The search is among 12 crystals of space group P4/mmm. The target is a bulk modulus of 52.8 GPa, within 6.0 GPa. Calculations are made singly, with MACE-MPA-0 in MACE. For each candidate, mean nearest-neighbour distance has already been calculated. The results are given in the table.

| candidate | mean nearest-neighbour distance (Å) |
|---|---|
| Sr2NbBiO6 | 2.26 |
| MgSnS2 | 2.79 |
| NbAlCo2 | 2.53 |
| Co2NiAg | 2.58 |
| SrNbAl2O6 | 1.99 |
| Mn2Zn3Ni | 2.59 |
| NaLaTi2O6 | 2.10 |
| ZrAlSiC | 2.41 |
| MnCo6Pt | 2.52 |
| Cs2IBr | 3.89 |
| In2CO | 2.31 |
| Ti2NbMoN4 | 2.11 |

Earlier results for crystals of space group P4/mmm show that those with a larger mean nearest-neighbour distance mostly have a lower bulk modulus. This is used to guide the choice.

1. The first candidate is Ti2NbMoN4. Its bulk modulus comes out as 260.6 GPa.
2. The value is too high. The next candidate, MgSnS2, has a larger mean nearest-neighbour distance (2.79 Å). For it, 55.4 GPa is obtained.

With this crystal, the search is complete after two runs.